### Search for a target maximum zone-centre phonon frequency without LO shift among crystals that contain lead

The maximum zone-centre phonon frequency without LO shift of 8 crystals that contain lead is calculated one candidate after another with MACE-MPA-0 in MACE 0.3.16, until one is within 20.0 cm⁻¹ of 104.2 cm⁻¹.

Values of the volume per atom from earlier calculations are available for the candidates and are summarised below.

| candidate | structure | volume per atom (Å³) |
|---|---|---|
| Ti2NbPbO6 | P4/mmm | 12.0 |
| Hf2TiPb3O9 | P4/mmm | 13.8 |
| Sc2SnPbO6 | R3 | 13.5 |
| Zn3Ni3Pb2 | Pmm2 | 17.3 |
| CdSn2Pb3Te6 | Amm2 | 33.6 |
| ScPb2BiO6 | Amm2 | 15.4 |
| LiAlPb2O6 | P-31m | 11.9 |
| MgPbSeS | Pmm2 | 27.1 |

The choice was guided by earlier results for crystals that contain lead, in which a larger volume per atom mostly comes with a lower maximum zone-centre phonon frequency without LO shift. The search begins with ScPb2BiO6, which gives 570.0 cm⁻¹. Since the value is too high, the next candidate should have a larger volume per atom. MgPbSeS (27.1 Å³) is chosen and gives 283.1 cm⁻¹. The result is too high, so a crystal with a larger volume per atom is chosen next: CdSn2Pb3Te6, with 33.6 Å³. It gives 104.7 cm⁻¹. The result matches the target of 104.2 cm⁻¹, so this is the crystal sought. The search took three runs.